**Which of the crystals that contain antimony has the wanted bulk modulus**

Here the question is which of 9 crystals that contain antimony gives a bulk modulus of 166.8 GPa. A deviation of 2.0 GPa is allowed. The bulk modulus is calculated candidate by candidate, using SevenNet-0 in SevenNet.

The table below shows the mean nearest-neighbour distance for each candidate. These values come from earlier calculations.

```
candidate      structure  mean nearest-neighbour distance (Å)
Ga3In3Sb3As2P         Pm                               2.5647
Sr2SbF            P4/mmm                               2.8110
Y3Ga2Ir2Sb2         C2/m                               2.7045
AlGa2Sb3            P3m1                               2.6923
AlGa3SbAs3            Pm                               2.5066
Ca2SbF            P4/mmm                               2.6534
Ti2Sb2O7           Fd-3m                               2.0483
Al2Ga5Sb4As3         R3m                               2.5558
AlGaIn2Sb4          P3m1                               2.7560
```

Earlier results cover crystals that contain antimony. In them, the bulk modulus is mostly lower where the mean nearest-neighbour distance is larger. This helps decide which candidate to try. The first candidate is Sr2SbF. Its bulk modulus comes out at 34.8 GPa. The value is too low. The next crystal, Ti2Sb2O7, has a smaller mean nearest-neighbour distance: 2.0483 Å. It gives 167.0 GPa. The search ends here. This crystal is the one sought.